Using LDA in VASP, we calculate the minimum direct gap of 14 crystals of four elements one after the other until one of them comes within 0.1 eV of 0.7 eV.

Earlier calculations provide the mean nearest-neighbour distance of every candidate, as summarized in the following table.

```
candidate          mean nearest-neighbour distance (Å)
Al2BAsP2 (P3m1)                                   2.21
YAlIn2N4 (P2/m)                                   2.19
GaBSbP (P3m1)                                     2.13
MgWPb2O6 (Fm-3m)                                  2.10
CaMgPt3O8 (R3m)                                   2.03
Sr2ZnMoO6 (Fm-3m)                                 2.08
NaLiNb2O6 (R3)                                    1.96
Al5SbAs3P (R3m)                                   2.44
ZnGa2Se2S2 (Cmm2)                                 2.32
Zn5CdHg2Se8 (Pm)                                  2.45
ZnCd2SeS2 (Cm)                                    2.39
Al2Ga3As2P3 (R3m)                                 2.37
Zn4CdGeO6 (R3)                                    1.94
Y2Sc4InN7 (Cm)                                    2.23
```

In crystals of four elements, as earlier results show, the minimum direct gap mostly decreases as the mean nearest-neighbour distance becomes larger. This served as our guide in the search. The search begins with MgWPb2O6. Its minimum direct gap is 2.6 eV. The result is above the target. We therefore pick Al5SbAs3P, whose mean nearest-neighbour distance is larger at 2.44 Å, and obtain 0.7 eV. With 0.7 eV, Al5SbAs3P is within tolerance, so it is the answer. In total we needed two runs.